The pressure is sought at which Ba2TiSnO6 (P4/mmm) has a mean nearest-neighbour distance of 2.140 Å within 0.003 Å. Each run is a PET-MAD-S 1.6 calculation in UPET. Settings other than 0, 4, 8 and 16 GPa are not available.

A first run at 0 GPa yields 2.169 Å.
Because pressure usually brings the atoms closer together, a value that is too high calls for a move to 8 GPa. That setting gives 2.139 Å.
The result is within the tolerance, so the search stops here, after two runs.
Between the runs, interpolation gives 2.140 Å at about 7.73 GPa.